# Crystal selection by ionisation energy among films with (001) faces

Using VASP 6.6.1 and PBE, the ionisation energy is calculated for candidates from a set of 13 films with (001) faces, one at a time, until a value within 0.10 eV of 5.77 eV is found. The crystal structures were relaxed beforehand with PBEsol.

Values of band gap for all candidates are available from earlier calculations and are given in the table.

| candidate | crystal structure | film | band gap (eV) |
|---|---|---|---|
| HfO2(001) | Pbca | 15.1 Å | 3.370 |
| Hf3Si2O10(001) | – | 8 Å, Si at the surface | 3.432 |
| LiMgN(001) | Pnma | 10.0 Å | 0.421 |
| RbAuTe(001) | Pmma | 21.6 Å | 0.914 |
| SiGe(001) | C2/m | 20.1 Å, H-capped | 0.752 |
| MgTi2O5(001) | Cmcm | 5.0 Å | 2.783 |
| MgGeO3(001) | C2/c | 10.2 Å | 2.460 |
| ZrO2(001) | – | 8 Å, O at the surface | 3.960 |
| Si(001) | Cmcm | 6.3 Å, H-capped | 0.725 |
| PbF2(001) | P2_12_12_1 | 16.1 Å | 4.148 |
| AlH3(001) | Pnnm | 8.6 Å | 2.228 |
| Hf3V2O10(001) | – | 8 Å, V at the surface | 0.833 |
| Mg2ZnO3(001) | I4/mmm | 12.7 Å | 2.197 |

The choice is guided by earlier results for films with (001) faces: in these, the ionisation energy is mostly higher where the band gap is larger. Candidate 1: HfO2(001). Calculated ionisation energy: 7.18 eV. The value is too high. Mg2ZnO3(001), with its smaller band gap of 2.197 eV, is calculated next and yields 4.46 eV. Joining the last two results by a straight line gives a band gap of about 2.762 eV for the target. The closest candidate left is MgTi2O5(001), at 2.783 eV, which yields 5.96 eV. From a linear estimate, the target corresponds to a band gap near 2.709 eV. MgGeO3(001), with 2.460 eV, is the nearest remaining choice and gives 6.28 eV. The value for MgGeO3(001) deviates from the trend expected from its band gap. Factors other than band gap evidently contribute. The search goes on. Since the value exceeds the target, the search moves to a smaller band gap. AlH3(001), at 2.228 eV, gives 5.73 eV. The result agrees with the target of 5.77 eV within the tolerance. This crystal is therefore the one sought, found after five runs.